I want to find the biaxial strain in the (11-20) plane at which the minimum direct gap of GaN (wurtzite) reaches 1.904 eV, within 0.030 eV, using PBE+D3 calculations in SIESTA. Runs are possible at -1.5, 0, +1.5 and +3 % and at no other setting.

I started at 0 % and got 1.795 eV. That falls short of the target. I needed a second point to see the direction and took +3 %: 1.248 eV. The last step went the wrong way, so I went to −1.5 %, on the other side. It gives 1.904 eV. Close enough to 1.904 eV. Search done.